Calculations with r2SCAN+D3(BJ) in VASP 6.6.1 were used to find the biaxial strain in the (11-20) plane that brings the volume per atom of HgSe (P3_221) to 25.9 Å³ within 0.1 Å³. Calculations are available only at -1.5, 0, +1.5 and +3 %.

Starting at 0 %, the calculation gives 26.4 Å³.

The value obtained so far is too high, and stretching a crystal usually gives it more volume. The search therefore moved to -1.5 %, where the result is 25.9 Å³. With this result inside the tolerance, the search is complete. It required two runs.